# Memo: which of the crystals that contain tantalum meets the wanted formation energy

I want to find which of the 13 crystals that contain tantalum reaches a formation energy of -1.79 eV/atom, within 0.07 eV/atom. To answer this I calculate one candidate at a time with SCAN+rVV10 in VASP 6.6.1. Earlier calculations give the mean nearest-neighbour distance for each candidate, as follows.

\begin{tabular}{lr}
\hline
candidate & mean nearest-neighbour distance (Å) \\
\hline
Sr2TiTaNi2As4 (C222) & 2.6281 \\
Ta2S5 (Cmmm) & 2.3678 \\
TaW5Mo2 (I4/mmm) & 2.7356 \\
Ta2Se5 (Cmmm) & 2.4883 \\
TaPb2BiO6 (Pmm2) & 2.0797 \\
TaNb2W5 (I4/mmm) & 2.7631 \\
Ti3TaSi8 (C222) & 2.5241 \\
Ta2O5 (Cmmm) & 1.9262 \\
TaIrGe (half-Heusler) & 2.5648 \\
TiTa2N (P4/nmm) & 2.2141 \\
MgTaPt2 (P4/mmm) & 2.7499 \\
Ti2TaW5 (I4/mmm) & 2.7334 \\
Ta5NbC3 (P31m) & 2.1750 \\
\hline
\end{tabular}

I picked the candidate using earlier results for crystals that contain tantalum, where the formation energy is mostly higher when the mean nearest-neighbour distance is larger.

For TiTa2N, the first candidate, I get -0.92 eV/atom. Since the result is above the target, I picked a crystal with a smaller mean nearest-neighbour distance: TaPb2BiO6, at 2.0797 Å. It gives -1.82 eV/atom. This crystal meets the criterion, so I stopped after two runs.